# On the share of Ga replaced by Al needed for a given mean nearest-neighbour distance in EuGa3Pt (I4mm)

At which share of Ga replaced by Al does the mean nearest-neighbour distance of EuGa3Pt (I4mm) reach 2.659 Å, within 0.001 Å? Calculations with MACE-MPA-0 in MACE answer this. Runs could be performed at 0, 33.3, 66.7, 83.3 and 100 % and at no other settings.

The first run, at 83.3 %, gives 2.636 Å. With the result too low and no direction yet known, a second run is made at 100 %, giving 2.630 Å. By a linear estimate from the last two runs, the target lies at about 19 %. At 33.3 %, the nearest setting available, the value is 2.652 Å. Drawing a straight line through the last two results puts the target near 12 %, so the next run is at 0 %, the closest setting available. It gives 2.659 Å. Since this is within the tolerance of the target value, the search was complete after four runs.